# Worked example: the shear strain between [1-100] and [11-20] at which V2Te2S (P-6m2) reaches a given mean nearest-neighbour distance

At what shear strain between [1-100] and [11-20] does the mean nearest-neighbour distance of V2Te2S (P-6m2) reach 2.4786 Å, to within 0.0007 Å? We answer this with calculations using PBEsol in VASP. Only the settings 0, +1.8, +3.6 and +5.4 % can be computed. Intermediate values are not available.

Starting at +5.4 %, the result is 2.4732 Å. With the first run made at a limit of the range and its value too low, settings on only one side are left for consideration. +1.8 % is selected next. The result is 2.4838 Å. Drawing a straight line through the two most recent results, we expect the target near +3.6 %. We therefore run at +3.6 %, the closest setting to hand, and obtain 2.4787 Å. That result is close enough to the target of 2.4786 Å, and the search ends after three runs.